Finding the thickness of a film with (110) faces that gives InSb (zinc blende) a target minimum direct gap

Runs with PBEsol in VASP are used to find the thickness of a film with (110) faces at which the minimum direct gap of InSb (zinc blende) equals 0.81 eV within 0.02 eV. The structures used here had first been relaxed with r2SCAN. Calculations are available only at the following settings: 7, 9.3, 11.6 and 13.9 Å.

We start at 13.9 Å and obtain 0.46 eV. The opening run took the outermost setting and fell short of the target. This leaves a single direction open. Moving to 9.3 Å gives 0.76 eV. Moving further in the same direction, to 7 Å, gives 0.81 eV. That falls within the tolerance, which ends the search. It took three runs in total.

The table below lists every run described above, in the order in which it was made.

```
thickness (Å),minimum direct gap (eV)
13.9,0.46
9.3,0.76
7,0.81
```